## Screening crystals that contain zinc for a specified minimum direct gap

The task is to find, among 11 crystals that contain zinc, a crystal with a minimum direct gap of 0.7 eV within 0.1 eV. We use PBE in SIESTA and treat the candidates one by one.

The following table lists the mean atomic mass of each candidate, which is known beforehand.

| candidate | mean atomic mass (u) |
|---|---|
| Zn2Al3InO8 (R-3m) | 32.47 |
| Zn4CdS5 (I-4m2) | 53.42 |
| MgZnIn4O8 (F-43m) | 48.35 |
| MgZnCd2O4 (P3m1) | 47.31 |
| Zn3Cd5S8 (Cm) | 63.42 |
| ZnSe (zinc blende) | 72.18 |
| MgZn2O3 (P3m1) | 33.84 |
| ZnSi2SnO7 (C2) | 32.02 |
| Zn5GeO6 (P3m1) | 41.29 |
| MgZnO2 (P-6m2) | 30.42 |
| Mg3ZnCd2Se3S3 (Cm) | 58.02 |

The choice of the next candidate follows a trend seen in earlier results for crystals that contain zinc: a higher mean atomic mass mostly comes with a smaller minimum direct gap.

1. A first calculation, for MgZnCd2O4, returns 0.2 eV.
2. This result is too low, so we turn to a crystal with a lower mean atomic mass: MgZn2O3, whose mean atomic mass is 33.84 u. It gives 1.4 eV.
3. A straight line through the last two results puts the target at a mean atomic mass of about 41.70 u. Among the remaining candidates, Zn5GeO6 comes nearest (41.29 u), and it gives 1.0 eV.

This search does not reach its target of 0.7 eV. After three runs, the results and the guiding rule confine the mean atomic mass of the wanted crystal to values between 41.29 u and 47.31 u, a range that no untried candidate occupies. The value nearest to it is 1.0 eV, obtained for Zn5GeO6.